Which of 14 films that contain aluminium has a minimum direct gap of 2.729 eV, within 0.080 eV? We calculate the minimum direct gap for one candidate at a time with PBEsol in VASP 6.6.1. The mean nearest-neighbour distance of every candidate is known from earlier calculations. The table lists them.

| candidate | crystal structure | film | mean nearest-neighbour distance (Å) |
|---|---|---|---|
| AlPO4(100) | I-4 | 5.1 Å | 1.577 |
| Al4Ga2Sb3As3(11-20) | – | 9 Å, As at the surface | 2.524 |
| AlCuTe2(11-20) | R-3m | 7.9 Å | 2.469 |
| TaAlO4(001) | P2/c | 4.9 Å | 1.833 |
| Sc2AlGa3N6(10-10) | P31m | 9.9 Å | 1.920 |
| Al3Ga2As5(11-20) | R3m | 6.0 Å | 2.445 |
| MgAlGaO4(11-20) | R3m | 7.9 Å | 1.894 |
| AlB2N3(11-20) | P3m1 | 5.5 Å | 1.502 |
| Al3Ga2As4P(100) | I-4m2 | 8.0 Å | 2.410 |
| Al2GaInN4(010) | Cm | 6.5 Å | 1.876 |
| Al3SbAs2(11-20) | P3m1 | 8.3 Å | 2.479 |
| InAlN2(100) | Pmn2_1 | 6.6 Å | 1.898 |
| Al2BAs2P(010) | – | 11 Å, P at the surface | 2.172 |
| Al6SbAs2P3(100) | C2 | 12.0 Å | 2.397 |

In films that contain aluminium, a larger mean nearest-neighbour distance tends to come with a smaller minimum direct gap. Earlier results show this, and it steers the next pick.

The first calculation, for InAlN2(100), gives a minimum direct gap of 1.302 eV. The value is too low. Next comes AlB2N3(11-20), whose mean nearest-neighbour distance is smaller, at 1.502 Å. It gives 2.741 eV. The target was 2.729 eV, and this crystal meets it. We stop after two runs.